ZnO (wurtzite): finding the strain along [1-100] under uniaxial stress that gives the wanted transverse strain

At what strain along [1-100] under uniaxial stress does the transverse strain of ZnO (wurtzite) reach 0.3 %, within 0.1 %? We answer this with Tersoff calculations in LAMMPS. The calculations can be done at -1.6, -0.8, +0.8 and +1.6 %. No other settings are available.

The first try is at +1.6 %, and it gives -0.6 %.

With the value too low, we look to what we know: a crystal that is stretched in one direction usually shrinks across it. This points to -0.8 %, which gives 0.3 %. The search ends here, after two runs, since this result meets the target within the tolerance.